### Identifying which of the point defects in crystals that contain sulfur meets a set change in volume per atom

Calculations with PBEsol in the unnamed code were run on one candidate at a time to find which of 8 point defects in crystals that contain sulfur had a change in volume per atom of 1.77 %, within 0.10 %. For each candidate, distance to the site's neighbours was available from earlier calculations and is shown here.

```
candidate	crystal structure	defect	mean distance to neighbours (Å)
AlAgS2	P3m1	Cd-doped, cell of 36 atoms	2.6144
CuBS2	I-42d	6.25% Zn	2.2923
ZnS	zinc blende	6.25% Cu	2.2638
CdAg2SnSeS3	Cm	Mg-doped, cell of 32 atoms	2.4966
HgS	zinc blende	Cl-doped, cell of 32 atoms	2.8590
CuAgHgSnS4	I-4	Bi-doped, cell of 32 atoms	2.6348
Cd5Te2SeS2	R3m	Br-doped, cell of 30 atoms	2.8859
MgHgS2	Cm	Cu-doped, cell of 32 atoms	2.2782
```

The choice was guided by earlier results for point defects in crystals that contain sulfur: in most of them, a larger distance to the site's neighbours came with a larger change in volume per atom.

For the first candidate, Mg-doped CdAg2SnSeS3, the calculated change in volume per atom was 0.75 %.

The value was too low. The search moved to a larger distance to the site's neighbours with Cd-doped AlAgS2 (2.6144 Å), which gave 1.83 %.

This crystal was accepted as the one sought, which ended the search.